Selection from crystals that contain phosphorus by density

We search 10 crystals that contain phosphorus for one with a density of 3.6 g/cm³ to within 0.1 g/cm³, computing each candidate in turn with PET-OMat-S+D3(BJ) in UPET. The following table gives the known mean atomic mass of every candidate.

```
candidate  structure  mean atomic mass (u)
InP         wurtzite                  72.9
CaCdPCl        P-6m2                  54.7
Al4AsP3         Amm2                  34.5
CsTlP2S6        Imm2                  59.2
In2AsP         I-42d                  83.9
Ga3P3H2          R3m                  38.0
KCdP          P4/nmm                  60.8
In5As2P3         R3m                  81.7
In4BiP3        P-43m                  95.1
TaNbP2          Imm2                  84.0
```

Guided by earlier results for crystals that contain phosphorus, in which the density is mostly higher where the mean atomic mass is higher, the search proceeds accordingly. We start with Al4AsP3, which gives 2.7 g/cm³. Since the value lies below the target, we choose Ga3P3H2, a crystal with a higher mean atomic mass (38.0 u). It returns 3.6 g/cm³. Ga3P3H2 gives 3.6 g/cm³, which meets the target of 3.6 g/cm³. In total, two runs were needed.